**Choice of a crystal among crystals with the zinc-blende structure by band gap**

The task is to find, among 8 crystals with the zinc-blende structure, one with a band gap of 1.46 eV within 0.06 eV. Candidates are calculated one by one with PBEsol+SOC in Elk. The crystal structures were relaxed with PBE beforehand.

The mean atomic mass of each candidate is already known:

```
candidate  mean atomic mass (u)
GaAs                         72
SiGe                         50
GaN                          42
InN                          64
SiPb                        118
InAs                         95
TiGe                         60
GaP                          50
```

The search is guided by a trend seen in earlier results for crystals with the zinc-blende structure: where the mean atomic mass is higher, the band gap is mostly smaller. Starting with InN, the result is 0.00 eV. To raise the result, a crystal with a lower mean atomic mass is taken: GaN (42 u). Its result is 1.50 eV. Its result meets the target of 1.46 eV within the tolerance, and the search among the crystals ends.